The question is which of 12 crystals of space group P3m1 that contain phosphorus reaches an elastic constant C12 of 30 GPa, within 1 GPa. Each candidate is calculated in turn, with PET-OMat-S in UPET. The candidates and their volume per atom, as known from earlier calculations, are as follows.

| candidate | volume per atom (Å³) |
|---|---|
| Al2Ga6AsP7 | 21.22 |
| AlPbP | 26.29 |
| GaTlAsP | 26.15 |
| In3As2P | 28.57 |
| Ga3As2P | 22.81 |
| In2AsP | 28.04 |
| Al3Ga3SbP5 | 22.23 |
| AlGa2P3 | 20.87 |
| Al2GaP3 | 20.88 |
| In4Sb3P | 33.97 |
| Al3As2P | 22.62 |
| AlIn5P6 | 25.44 |

Among crystals of space group P3m1 that contain phosphorus, a larger volume per atom mostly goes with a lower elastic constant C12, according to earlier results. We use this to choose the next candidate.

First candidate: In2AsP. Its elastic constant C12 comes out at 38 GPa.

This is too high. The next choice is In4Sb3P, whose volume per atom is larger, at 33.97 Å³. It gives 30 GPa.

It matches 30 GPa within the tolerance. The search ends with this crystal.